Among 9 crystals of space group I-42d, one with a minimum direct gap of 2.01 eV is sought, within 0.07 eV. The minimum direct gap comes from PBE+D3(BJ) runs in GPAW 26.7.0, one candidate after the other. The table lists the mean nearest-neighbour distance of each candidate, taken from earlier calculations.

| candidate | mean nearest-neighbour distance (Å) |
|---|---|
| SiS2 | 2.146 |
| ZnGeAs2 | 2.446 |
| HfS2 | 2.395 |
| AlCuTe2 | 2.578 |
| AlCuSe2 | 2.406 |
| NaS2 | 2.319 |
| SnS2 | 2.421 |
| MgCdTe2 | 2.781 |
| CdSiAs2 | 2.434 |

For crystals of space group I-42d, earlier results link a larger mean nearest-neighbour distance to a smaller minimum direct gap in most cases, which helps pick the next candidate.

The first candidate is CdSiAs2, with a minimum direct gap of 0.64 eV.

The result falls short of the target, so a crystal with a smaller mean nearest-neighbour distance follows. SiS2, with 2.146 Å, gives 2.97 eV.

A straight line through the last two results puts the target at a mean nearest-neighbour distance of about 2.265 Å. NaS2 comes nearest among those left, at 2.319 Å, and gives 1.99 eV.

A match. Search finished after three runs.